## Reaching a chosen density in SrSnBi2 (I4/mmm) by adjusting strain along [110] under uniaxial stress

We want to find the strain along [110] under uniaxial stress at which SrSnBi2 (I4/mmm) attains a density of 8.571 g/cm³, to within 0.004 g/cm³. This is done with a series of calculations using PBEsol in GPAW. Runs can be made at -1.6, -0.8, 0, +0.8 and +1.6 %, but not at values in between or beyond these.

A first calculation at +1.6 % returns 8.544 g/cm³. The result up to this point is too low. It is known that stretching a crystal usually lowers its density, so the setting has to be shifted accordingly, and with +0.8 % the calculation gives 8.561 g/cm³. From the last two points, a straight line hits the target at about +0.33 %. Running at 0 %, as close as the settings allow, yields 8.579 g/cm³. Between the neighbouring settings 0 % and +0.8 % the result passes the target of 8.571 g/cm³, but neither of them lands within the tolerance. The search therefore stops here, with 0 % as the closest setting at 8.579 g/cm³. Drawing a straight line between the two results, one would expect to hit the target at about +0.36 %.

The following table brings together all of these runs and keeps them in the order in which they were made.

| strain (%) | density (g/cm³) |
|---|---|
| 1.6 | 8.544 |
| 0.8 | 8.561 |
| 0 | 8.579 |